### Sn3Te2Se (I4/mmm): finding the strain along [001] under uniaxial stress that gives the wanted density

I looked for the strain along [001] under uniaxial stress that gives Sn3Te2Se (I4/mmm) a density of 6.467 g/cm³, allowing 0.004 g/cm³ either way. The calculations use PBEsol in VASP. The available runs cover 0, +0.5, +1 and +1.5 % and nothing in between.

My first calculation is at +0.5 %. It gives 6.437 g/cm³. At this point the value was too low, and it is known that stretching a crystal usually lowers its density. Following that, I tried 0 %, which gave 6.465 g/cm³. That is within the tolerance, so I ended the search here after two runs.